## Matching a required density among crystals of space group Cmm2

Which of 14 crystals of space group Cmm2 has a density of 2.0 g/cm³, within 0.1 g/cm³? The density is calculated with PBE in VASP 6.6.1 for one candidate at a time. The search can draw on the mean atomic mass of each candidate, already known and given in the table below.

```
candidate  mean atomic mass (u)
Mg2Si3N3                     22
Mg3Sn2N2                     48
Ga2SeS3                      52
In3Sb2As                    110
RbCd2Br4                     90
Si6Ge                        34
Be2B3                        10
CaH8                          5
Si7P                         28
TiRuC4N4                     25
ZrH5                         16
As                           75
Si                           28
Zn4SeS3                      55
```

Earlier results for crystals of space group Cmm2 show that those with a higher mean atomic mass mostly have a higher density. This relation guides the choice among the candidates. The calculation for the first candidate, CaH8, yields 0.6 g/cm³. The value falls short of the target, so the search moves to a higher mean atomic mass, taking Si6Ge (34 u). Its result is 3.1 g/cm³. A straight line through the last two results puts the target at a mean atomic mass of about 21 u. Among the crystals left, Mg2Si3N3 comes nearest, with 22 u, and it gives 2.6 g/cm³. By a linear estimate, a mean atomic mass of about 8 u should meet the target. Among the remaining crystals, Be2B3 lies nearest with 10 u. Its result is 2.0 g/cm³. The value matches 2.0 g/cm³ within the tolerance, so this is the crystal sought.